Among 9 films with (001) faces, one with an ionisation energy of 5.17 eV, within 0.10 eV, is sought. Calculations use r2SCAN+D3(BJ) in VASP 6.6.1, for one candidate at a time. Before these calculations, the structures were relaxed with a different method, PBEsol.

For each candidate, the band gap is known from earlier work. The table collects these results.

```
candidate,crystal structure,film,band gap (eV)
Ba2SnO4(001),I4/mmm,19.9 Å,3.08
SiGeSn(001),C2/m,"16.0 Å, H-capped",0.80
BaSeS3(001),P2_1/m,13.6 Å,1.38
CaMgSi(001),Pnma,16.5 Å,0.24
SiO2(001),P4_12_12,7.0 Å,4.08
MgZnO2(001),–,"12 Å, Zn at the surface",1.71
RbCl(001),rock salt,13.1 Å,5.56
Mg2ZnCdO4(001),–,"12 Å, Cd at the surface",0.76
ZnBi(001),Pbca,8.3 Å,0.25
```

The choice follows a trend seen in earlier results for films with (001) faces. Those with a larger band gap mostly have a higher ionisation energy. The search begins with SiGeSn(001), which gives an ionisation energy of 4.70 eV. This lies below the target. We therefore try MgZnO2(001), whose band gap is larger, at 1.71 eV. Its result is 5.99 eV. From the last two results, a linear estimate gives a band gap of about 1.13 eV. Among the remaining crystals, BaSeS3(001) is nearest, at 1.38 eV. The calculation gives 5.13 eV. This is the crystal that was looked for. The search took three runs.